The question here is at which strain along [100] under uniaxial stress the volume per atom of TaW3Se8 (Imm2) reaches 21.09 Å³, to within 0.01 Å³. We answer it with rev-vdW-DF2 calculations in VASP. The set of possible runs is fixed: 0, +0.5, +1 and +1.5 %.

The search begins with a run at +0.5 %, giving 20.96 Å³. The value so far is too low. Since stretching a crystal usually gives it more volume, the next run moves to +1 %, which gives 21.02 Å³.

From a straight line through the last two runs, the target should lie near +1.58 %. A run at +1.5 %, the nearest setting on offer, gives 21.09 Å³. The run at +1.5 % gives 21.09 Å³, which meets the target, so the search ends here after three runs.